Which strain along [111] under uniaxial stress brings TaZn2 (cubic Laves) to the target volume per atom?

Here we search for the strain along [111] under uniaxial stress at which the volume per atom of TaZn2 (cubic Laves) equals 15.01 Å³ to within 0.01 Å³, using PBE in the unnamed code. We can only run the calculation at -1, -0.5, 0, +0.5 and +1 %.

At 0 %, the first run gives 14.93 Å³. The value so far is too low. Since stretching a crystal usually gives it more volume, the next setting to try is +0.5 %, which gave 14.97 Å³.

A linear estimate based on the last two runs gives about +1.00 %. The closest available choice is +1 %, which yields 15.01 Å³. That is inside the tolerance for a target of 15.01 Å³, so we stop after three runs.